Which of 13 films with (0001) faces has a work function of 3.79 eV, within 0.09 eV? To answer this, we calculate the work function with PBEsol in VASP, one candidate at a time.

Each candidate's mean nearest-neighbour distance has been calculated before, and the values are summarised below.

| candidate | crystal structure | film | mean nearest-neighbour distance (Å) |
|---|---|---|---|
| GaCo3(0001) | P6_3/mmc | 8.1 Å | 2.44 |
| MoPb2(0001) | P6_422 | 5.0 Å | 2.77 |
| Ir3W(0001) | P6_3/mmc | 4.4 Å | 2.56 |
| Co2Ni3(0001) | – | 10 Å, Co at the surface | 2.42 |
| CuRu(0001) | – | 8 Å, Ru at the surface | 2.52 |
| In3Ni2(0001) | P-3m1 | 15.9 Å | 2.62 |
| Zr2Ti11(0001) | – | 12 Å, Zr at the surface | 2.68 |
| FeCo2(0001) | – | 12 Å, Co at the surface | 2.45 |
| Rh(0001) | hcp | 10.8 Å | 2.64 |
| Zr2Ta3(0001) | R-3m | 14.6 Å | 2.76 |
| Ag(0001) | – | 7 Å, Ag at the surface | 2.85 |
| Pb(0001) | hcp | 14.9 Å | 3.42 |
| CoRh2Si2(0001) | – | 10 Å, Co at the surface | 2.35 |

In earlier results for films with (0001) faces, the mean nearest-neighbour distance and the work function have mostly moved in opposite directions, so that a larger mean nearest-neighbour distance usually means a smaller work function. We follow this pattern when choosing the next candidate. For the first candidate, CoRh2Si2(0001), the work function is 4.56 eV. This is too high, so a crystal with a larger mean nearest-neighbour distance comes next: In3Ni2(0001), with 2.62 Å. It gives 4.27 eV. This is above the target. A larger mean nearest-neighbour distance should help. MoPb2(0001) has a mean nearest-neighbour distance of 2.77 Å, and its result is 3.84 eV. So the answer is MoPb2(0001), with a value of 3.84 eV. The search needed three runs.